At which strain along [001] under uniaxial stress does the transverse strain of Sc3InN4 (Cmmm) reach -0.551 %, within 0.060 %? Calculations with SevenNet-0 in SevenNet answer this. The available settings are -2, -1, +1 and +2 %, and no other values can be run.

The first run, at -2 %, gives 0.573 %. The value so far is too high. Since a crystal that is stretched in one direction usually shrinks across it, the next setting to try is +1 %, which gives -0.282 %. A linear estimate based on the last two runs gives about +1.9 %. Running at the nearest setting, +2 %, yields -0.560 %. The search is therefore complete after three runs, with the result within the tolerance.